### Finding the strain along [001] under uniaxial stress that sets the band gap of NaTaO3 (Pnma)

This search finds the strain along [001] under uniaxial stress for which the band gap of NaTaO3 (Pnma) equals 4.36 eV within 0.01 eV. Calculations: HSE06@PBE, GPAW 26.7.0. Before the calculations, the structures were relaxed with PBE. The available settings are -2, -1, 0, +1 and +2 %. No other settings can be run.

Starting at 0 % yields 4.40 eV. This is too high. One run does not show which way to go, so we try -2 %. It gives 4.43 eV. A linear estimate from the last two runs points to about +2.7 %. We run the nearest setting, +2 %, and get 4.31 eV. Between 0 % and +2 % the value crosses the target. The next run, at +1 %, gives 4.36 eV. This lies within the tolerance of the target. The search took four runs.